# Finding the right share of As replaced by Sb for a target transverse speed of sound of AlAs (NiAs type)

Using PBEsol in VASP 6.6.1, we search for the share of As replaced by Sb that gives AlAs (NiAs type) a transverse speed of sound of 2.9 km/s, within a tolerance of 0.1 km/s. In this set of calculations, runs are possible at 0, 33.3, 66.7 and 100 % and nowhere in between.

A first run at 33.3 % comes out at 2.5 km/s.

The value is too low, and one run alone does not show the direction, so we add a run at 0 %. Result: 2.9 km/s.

This lands close enough to 2.9 km/s, and we stop.